## Memo: which of the crystals of space group Cmmm meets the wanted refractive index

The question is which of 9 crystals of space group Cmmm has a refractive index of 2.12, within 0.02. I calculate the refractive index with PBEsol in Quantum ESPRESSO, one candidate at a time. The candidates and their band gaps, taken from earlier calculations, are listed below.

```
candidate  band gap (eV)
ZrSiGe2O8           2.17
ZrHf2TiO8           2.62
Mg5ZnO6             2.78
Si3GeO8             3.87
ZrSnO4              2.11
ZnCdF4              2.87
HfTiO4              2.15
ZrSi3O8             2.88
ZrGe3O8             1.87
```

Earlier results for crystals of space group Cmmm show that those with a larger band gap mostly have a lower refractive index. This relation guides the choice among the candidates.

The first candidate is HfTiO4, with a refractive index of 2.47.

That is too high, so the next candidate should have a larger band gap. I chose ZrSi3O8, whose band gap is 2.88 eV. It gives 2.03.

A linear estimate from the last two results points to a band gap near 2.73 eV. The closest remaining crystal is Mg5ZnO6, at 2.78 eV, which gives 1.89.

The result for Mg5ZnO6 moved away from the target, against the rule of thumb, so band gap is not the only factor. I continue the search. Since the result is below the target, I picked a crystal with a smaller band gap: ZrSiGe2O8, at 2.17 eV. It gives 2.13.

This crystal meets the criterion, so I stopped after four runs.